At which number of layers does the minimum direct gap of Sn2SeS (Pmc2_1) reach 0.834 eV, within 0.020 eV? Calculations with rev-vdW-DF2 in Quantum ESPRESSO answer this. The data set covers 1, 2, 3 and 4 layers and no other settings.

Run 1 is at 1 layer. The result is 1.261 eV. At the end setting of the first run, the value was too high. So the search can only move one way. 2 layers comes next, with a result of 1.125 eV.

The direction is right, but the step was too small. A run at 4 layers gives 0.829 eV. This matches the target of 0.834 eV within the tolerance. The search stops after three runs.